This experiment determines, with PBEsol in VASP 6.6.1, the biaxial strain in the (001) plane at which Ti4TaW3C4 (Cm) has a mean nearest-neighbour distance within 0.0008 Å of 2.1051 Å. No setting other than 0, +1, +2 and +3 % can be used in the runs.

At +1 % the first result is 2.0951 Å. The current result is too low. It is known that stretching a crystal usually moves its atoms apart, so the search moves to +2 %, where the value is 2.0997 Å. Estimate (straight line through the last two runs): about +3.2 %. Next run at +3 %, nearest available. Result: 2.1050 Å. This is within the tolerance, and the search ends.

For reference, the complete set of runs is given below in the order of execution.

```json
[
  {"strain (%)": 1, "mean nearest-neighbour distance (Å)": 2.0951},
  {"strain (%)": 2, "mean nearest-neighbour distance (Å)": 2.0997},
  {"strain (%)": 3, "mean nearest-neighbour distance (Å)": 2.1050}
]
```